The question is at which strain along [001] under uniaxial stress the density of ScTi4TaGa8 (C2/m) reaches 7.134 g/cm³, within 0.005 g/cm³. Calculations with PET-MAD-S 1.6 in UPET answer it. Calculations are available only at -3, -2, -1 and 0 %, so the answer must be chosen from these settings.

The first run, at 0 %, gives 7.099 g/cm³.

Because stretching a crystal usually lowers its density, a value that is too low calls for a move to -1 %. That setting gives 7.134 g/cm³.

This meets the target of 7.134 g/cm³ within the tolerance, and no further runs are needed.